**A screen of crystals of space group Pm by minimum direct gap**

In this part we want to find which of 14 crystals of space group Pm has a minimum direct gap of 1.53 eV, within 0.04 eV. The minimum direct gap is calculated for one candidate at a time with HSE06@PBE in GPAW. The structures we used were relaxed beforehand with a different method, r2SCAN+D3(BJ).

The table below lists the mean atomic mass of each candidate, which we already know.

```
candidate    mean atomic mass (u)
WSeS                        98.29
ZrPtSe2S2                   84.73
Ga4In4Se7S                  82.69
GeSnSe2S2                   68.90
Zr4Se7S                     79.15
Mo2SeS3                     61.18
Al8Se7S                     50.04
W2Mo2Te5S3                 107.81
ZrSeS2                      58.58
Ga3In5Se5S3                 79.64
GaIn3Te4                   115.57
ZrHfSn2S8                   63.63
HfPtSe2S2                   99.27
Ga8Se7S                     71.42
```

Previous results for crystals of space group Pm suggest that the mean atomic mass and the minimum direct gap tend to move in opposite directions: a higher mean atomic mass mostly means a smaller minimum direct gap. We let this guide our choice.

1. First we calculated ZrHfSn2S8: 2.29 eV.
2. The result is too high. HfPtSe2S2, with a mean atomic mass of 99.27 u, is a candidate with a higher mean atomic mass, and it gives 1.41 eV.
3. A straight line through the last two results puts the target at a mean atomic mass of about 94.41 u. Of the candidates left, WSeS comes nearest (98.29 u), and it gives 1.70 eV.

So the search stops here. To reach the target of 1.53 eV, the mean atomic mass would need to lie between 98.29 u and 99.27 u, judging from our results and the rule behind the search. None of the untried candidates has a mean atomic mass in that window. The nearest result came from HfPtSe2S2, at 1.41 eV.